We search 9 films that contain silicon for a crystal with an electron affinity of 2.70 eV, accepting deviations up to 0.05 eV. Each candidate is calculated separately with PBEsol in GPAW. The starting point is the band gap of the candidates, taken from earlier calculations and given in the following table.

```json
[
  {"candidate": "Al2CuSiN4(11-20)", "crystal structure": "P-6m2", "film": "6.3 Å", "band gap (eV)": 0.4},
  {"candidate": "Mg4SiGe(11-20)", "crystal structure": "R-3m", "film": "11.2 Å", "band gap (eV)": 0.2},
  {"candidate": "SiSn(10-10)", "crystal structure": "P-3m1", "film": "3.7 Å, H-capped", "band gap (eV)": 1.5},
  {"candidate": "Si3Ge(11-20)", "crystal structure": "P3m1", "film": "3.9 Å, H-capped", "band gap (eV)": 2.8},
  {"candidate": "Si2Sn(010)", "crystal structure": "Imm2", "film": "12.3 Å, H-capped", "band gap (eV)": 0.5},
  {"candidate": "Si4GeSn(010)", "crystal structure": "Cm", "film": "4.0 Å, H-capped", "band gap (eV)": 2.0},
  {"candidate": "SiC(11-20)", "crystal structure": "wurtzite", "film": "4.6 Å, H-capped", "band gap (eV)": 3.5},
  {"candidate": "ZnSiN2(11-20)", "crystal structure": "P3m1", "film": "6.1 Å", "band gap (eV)": 1.3},
  {"candidate": "Si3Sn(010)", "crystal structure": "Fmm2", "film": "19.2 Å, H-capped", "band gap (eV)": 0.3}
]
```

In earlier results for films that contain silicon, those with a larger band gap have mostly shown a smaller electron affinity, and the selection of candidates relies on this.

The search starts with SiSn(10-10), whose electron affinity is calculated to be 3.35 eV. Because the last result is too high, we move to Si3Ge(11-20), whose band gap of 2.8 eV is larger. The calculation yields 2.72 eV. This crystal thus meets the target within the tolerance, which concludes the search after two runs.